**Which of the crystals of four elements has the wanted effective electron mass**

Question: which of 12 crystals of four elements has an effective electron mass of 0.238 mₑ, within 0.009 mₑ? We calculate the effective electron mass with PBE+D3(BJ) in CP2K 2026.2, one candidate at a time. The geometries come from an earlier relaxation with PBEsol, not from the method used for the values.

Known minimum direct gaps of the candidates, from earlier calculations:

| candidate | structure | minimum direct gap (eV) |
|---|---|---|
| AlGaAsP | Pmc2_1 | 1.3 |
| Al2Ga2Bi2S9 | Pbam | 1.3 |
| CsKH2F4 | I422 | 6.6 |
| GaBSeO2 | Ima2 | 1.7 |
| Al2Ga2Bi2Se9 | Pbam | 0.5 |
| AlGaInN3 | P3m1 | 0.8 |
| Zn2GaInO5 | P6_3/mmc | 1.3 |
| MgZn3SeS3 | R3m | 1.7 |
| AlIn5As3P3 | P3m1 | 0.4 |
| Zn3Cd2HgS6 | P3m1 | 0.8 |
| Zn2SiSnO6 | R3 | 2.5 |
| KLaSn2O6 | P4/mmm | 1.9 |

For crystals of four elements, earlier results point one way: a larger minimum direct gap mostly comes with a larger effective electron mass. The choice of candidate follows this.

First candidate: Al2Ga2Bi2Se9. Its effective electron mass comes out at 0.143 mₑ.

Too low. So next a crystal with a larger minimum direct gap: GaBSeO2, whose minimum direct gap is 1.7 eV. It gives 0.361 mₑ.

Since that is too high, we pick a crystal with a smaller minimum direct gap, namely AlGaInN3 at 0.8 eV. It gives 0.153 mₑ.

Too low, so we go to a larger minimum direct gap: AlGaAsP (1.3 eV), which gives 0.235 mₑ.

That settles it. This crystal is the one looked for.